The question here is at which strain along [100] under uniaxial stress the transverse strain of ZrSnPb2O6 (Pmm2) reaches 0.44 %, within 0.04 %, and we answer it with SevenNet-0 calculations in SevenNet 0.13.0. Keep in mind, though, that runs are possible at -1.5, -0.75, +0.75 and +1.5 % and nowhere in between.

The first run is at -0.75 %, and it comes out at 0.21 %.

What we have so far is too low. Physics helps here: a crystal that is stretched in one direction usually shrinks across it. Following that, the next setting is -1.5 %, and it gives 0.42 %.

That is within the tolerance of the target, so the search stops here.